The aim here is to find the biaxial strain in the (11-20) plane for which Al2GaIn3Sb6 (P3m1) has a volume per atom of 33.076 Å³, within 0.030 Å³, using PET-OMat-S calculations in UPET. Runs are limited to -1.5, -1, -0.5 and 0 %, and no intermediate settings are available.

The first run, at 0 %, gives 33.281 Å³.

So far the value is too high. It is known that stretching a crystal usually gives it more volume. The search therefore moves to −1 %, which gives 32.845 Å³.

A straight line through the last two runs reaches the target at about −0.47 %. The nearest available setting is −0.5 %, which gives 33.060 Å³.

The deviation from the target is now within the tolerance. In all, three runs were made.